Among 11 crystals of space group P4/mmm, the workflow seeks one with a Debye temperature within 10 K of 212 K, calculating the Debye temperature with PW91 in SIESTA for one candidate at a time.

Each candidate is listed with its known mean atomic mass:

```
candidate  mean atomic mass (u)
LuGaIn2                  118.58
Sr2NbSnO6                 48.29
GaH2F                     22.68
LuIn2Si                  108.17
Ta2Cu                    141.82
LaZnPt2                  148.61
LuAlIn2                  107.90
ScH2F                     16.49
Ba2SnPbO6                 69.66
LuIn2Ge                  119.31
PdIr                     149.32
```

In earlier results on crystals of space group P4/mmm, mean atomic masses and Debye temperatures mostly move in opposite directions, a higher mean atomic mass going with a lower Debye temperature. The search relies on this. The first candidate is LuAlIn2, with a Debye temperature of 229 K. Too high. A candidate with a higher mean atomic mass is next, LuGaIn2 (118.58 u), which gives 199 K. Since the value is too low, the next candidate is LuIn2Si, whose mean atomic mass is lower (108.17 u). Result: 209 K. The crystal therefore meets the target 212 K, which completes the search.